## Search over pressure for a target change in volume per atom of ZnHgTeS (P3m1)

Calculations with PBEsol in VASP are used to find the pressure at which the change in volume per atom of ZnHgTeS (P3m1) comes to −7.5 %, within 0.3 %. Runs are possible at 1.5, 3, 4.5 and 6 GPa and at no other settings.

A first run was made at 1.5 GPa, giving −2.8 %. The first run was made at an end of the available range, and the value obtained was too high. Only settings on one side therefore remain, and 3 GPa is used next. A value of −5.3 % is obtained. A linear estimate from the last two runs places the target near 4.3 GPa. The closest available setting is 4.5 GPa, where −7.5 % was obtained. The value is accepted, since it falls within the tolerance of the target. The search ends after three runs.